Using PET-OMat-S in UPET 0.3.1, we calculate the estimated Vickers hardness of 12 crystals that contain antimony one by one until a value of 3.65 GPa, within 0.08 GPa, is found. Earlier calculations give the mean nearest-neighbour distance for every candidate, as listed in the following table.

```
candidate      structure  mean nearest-neighbour distance (Å)
Al4Sb2AsP             P1                                 2.49
Al6Sb3AsP2            Cm                                 2.48
Al3GaSbAs3          Amm2                                 2.51
Al3GaSb3P            R3m                                 2.54
AlGa3SbAs2P           Cm                                 2.47
Al3GaIn2Sb5As         Cm                                 2.66
Al2GaInSb4            Cm                                 2.71
Al2Ga2SbAs2P        Aem2                                 2.47
Al2Ga2SbAs3          R3m                                 2.52
In5Sb2As2P           R3m                                 2.69
AlIn7Sb2As6           Pm                                 2.65
Ga2InSbAs2          Imm2                                 2.56
```

Earlier results for crystals that contain antimony show that those with a larger mean nearest-neighbour distance mostly have a lower estimated Vickers hardness. This guides the choice of candidates.

We start with Al6Sb3AsP2, which gives 4.82 GPa.

Since the result exceeds the target, the next candidate has a larger mean nearest-neighbour distance. This is Ga2InSbAs2 (2.56 Å), which gives 4.24 GPa.

Drawing a straight line through the last two points gives a mean nearest-neighbour distance of about 2.64 Å for the target. AlIn7Sb2As6, with 2.65 Å, is the nearest of those left and gives 3.63 GPa.

This matches the target of 3.65 GPa, so the search ends with this crystal.